Using VASP with PBE, we calculate the mean nearest-neighbour distance of one candidate at a time until one of the 11 crystals of space group R3m that contain nitrogen comes within 0.02 Å of 2.21 Å. The table below lists the mean atomic mass of each candidate, which is already known.

| candidate | mean atomic mass (u) |
|---|---|
| AlIn4Sb2N3 | 77 |
| Hf3Ta2Nb2N7 | 84 |
| Ga3InSb2N2 | 74 |
| In4AsP2N | 76 |
| ZrTaNb2N4 | 64 |
| AlGaAsN | 46 |
| InAlN2 | 42 |
| Tl3Se3N | 123 |
| ScAlN2 | 25 |
| ZrTi2MoN4 | 42 |
| Y2Al2BN5 | 31 |

For crystals of space group R3m that contain nitrogen, earlier results give a useful rule: the mean atomic mass and the mean nearest-neighbour distance mostly rise together, so a higher mean atomic mass points to a larger mean nearest-neighbour distance. We let this guide the search.

We start with ZrTi2MoN4. Its mean nearest-neighbour distance is 2.16 Å. Since we are below the target, we move to a higher mean atomic mass. The candidate is AlGaAsN (46 u), and it gives 2.08 Å. Here the rule of thumb fails: AlGaAsN takes us further from the target. The mean atomic mass alone does not decide the result, but we continue. We fell short, so next comes Ga3InSb2N2, whose mean atomic mass of 74 u is higher. Its result is 2.28 Å. A straight line through the last two results puts the target at a mean atomic mass of about 64 u. Of the candidates left, ZrTaNb2N4 comes nearest, with 64 u, and it gives 2.21 Å. So ZrTaNb2N4 is the crystal we were looking for, with 2.21 Å, found in four runs.